# Finding the biaxial strain in the (001) plane at which GaAl3N4 (C2/m) reaches a target density

At which biaxial strain in the (001) plane does the density of GaAl3N4 (C2/m) come to 4.42 g/cm³, within 0.01 g/cm³? Calculations with SevenNet-0+D3(BJ), run in SevenNet, are used to settle this. No runs can be made between the listed settings, which are -2, -1, 0, +1 and +2 %.

Starting at 0 %, the workflow obtains 4.29 g/cm³.

The value obtained so far is too low. Because stretching a crystal usually lowers its density, the search moves to -2 %, which gives 4.41 g/cm³.

The result is within the tolerance, so the workflow accepts it and stops the search.